Goal: find a crystal among 10 films that contain aluminium with a band gap of 0.37 eV ± 0.08 eV. Each candidate gets its own LDA run in VASP 6.6.1.

The table lists the mean nearest-neighbour distance of each candidate, known from previous calculations.

| candidate | crystal structure | film | mean nearest-neighbour distance (Å) |
|---|---|---|---|
| AlGaO3(001) | C2/m | 11.0 Å | 1.832 |
| Al2CuAg(110) | P4mm | 8.0 Å | 2.589 |
| NbAlO4(010) | Cmmm | 12.9 Å | 1.892 |
| Al2Ga2InAs5(11-20) | R3m | 8.1 Å | 2.437 |
| AlRe2B2(110) | Cmmm | 8.8 Å | 2.074 |
| AlP(110) | zinc blende | 5.8 Å | 2.330 |
| Al2CuRu(110) | P4/mmm | 10.7 Å | 2.519 |
| YAlO3(11-20) | P3m1 | 5.0 Å | 1.831 |
| AlInO3(11-20) | R3c | 10.2 Å | 1.900 |
| MgAl2InSi2(100) | Pmn2_1 | 6.0 Å | 2.609 |

Past results on films that contain aluminium point one way. A larger mean nearest-neighbour distance usually comes with a smaller band gap, and that helps decide what to try.

First candidate: NbAlO4(010). Its band gap comes out at 1.53 eV.

Too high. Going to a larger mean nearest-neighbour distance, I picked AlP(110) (2.330 Å), which gives 0.34 eV.

So this crystal is the one, and no further candidates need checking.